Calculations with PET-OMAD-S in UPET are used to determine the share of P replaced by As at which the lattice parameter c of GaInP2 (P-4m2) equals 5.695 Å, within a tolerance of 0.010 Å. Calculations can be carried out only at the following settings: 0, 25, 50, 75 and 100 %.

A first calculation is made at 50 %. The result is 5.797 Å. This lies above the target. A second run at 75 % is needed to establish the direction, and it gives 5.856 Å. A linear estimate from the last two runs places the target near 7 %. We therefore run at 0 %, the closest setting available, and obtain 5.698 Å. The result falls within the tolerance, and the search stops after three runs.